# Search over biaxial strain in the (010) plane for a set in-plane stress in ScTaO4 (Pc)

Question: which biaxial strain in the (010) plane brings the in-plane stress of ScTaO4 (Pc) to 4.00 GPa, within 0.50 GPa? Method: PBEsol in GPAW. Only -2, -1, +1 and +2 % can be used as settings.

Starting at -1 % gives a value of -2.54 GPa. A value that is too low calls for a change of setting. It is known that more stretching needs more tensile stress. This points to +2 %. With +2 %, the value is 4.86 GPa. One result at -1 % and one at +2 % lie on either side of the target. The next run is at +1 %, in between. It gives 2.50 GPa. The results for +1 % and +2 % lie on either side of 4.00 GPa. These two settings are neighbours, so nothing lies between them. Neither is close enough. +2 % comes closest, with 4.86 GPa. Interpolating in a straight line gives about +1.6 %.